The task is to find, among 11 crystals of space group Cmm2, a crystal whose maximum atomic spin moment is 3.37 μB. A deviation of 0.30 μB is allowed. The calculations use PBEsol in the unnamed plane-wave code, one crystal after another.

Earlier calculations give the volume per atom of each candidate. They are listed below.

| candidate | volume per atom (Å³) |
|---|---|
| MnCu3Se2S2 | 19.772 |
| KEuZn5Pd5 | 17.612 |
| Fe4Ni7Pt5 | 12.302 |
| HfTi2WO8 | 11.133 |
| KEuCu5Pd5 | 16.521 |
| Nb2VWO8 | 11.050 |
| TaNb2VO8 | 11.299 |
| Mn4Ni7Pt5 | 12.412 |
| HfV2WO8 | 10.852 |
| FeCu3Se2S2 | 19.067 |
| HfTi2NbO8 | 11.240 |

To choose, we look at earlier results for crystals of space group Cmm2. There, a larger maximum atomic spin moment mostly goes with a larger volume per atom.

For HfTi2WO8, the first candidate, we get 0.33 μB. We are too low. A crystal with a larger volume per atom should help. KEuCu5Pd5 has 16.521 Å³ and gives 6.60 μB. The result lies above the target. So we turn to HfTi2NbO8, which has a smaller volume per atom of 11.240 Å³. Its value is 0.22 μB. Too low. We move to a larger volume per atom and choose Mn4Ni7Pt5 (12.412 Å³). This gives 3.25 μB. So this is the crystal we wanted. The search took four runs.